## Al2AsP (P-4m2): search over biaxial strain in the (001) plane for a target elastic constant C33

Goal: an elastic constant C33 of 109.80 GPa (within 1.00 GPa) for Al2AsP (P-4m2), to be reached by adjusting the biaxial strain in the (001) plane. All runs used PBEsol in Quantum ESPRESSO. Only the settings -1, 0, +1 and +2 % were available for runs.

The first run, at 0 %, gave 117.64 GPa. Since the value was too high and one run gave no direction, the next run was placed at +1 %. Result: 109.48 GPa. That met the target within the tolerance. The search was closed after two runs.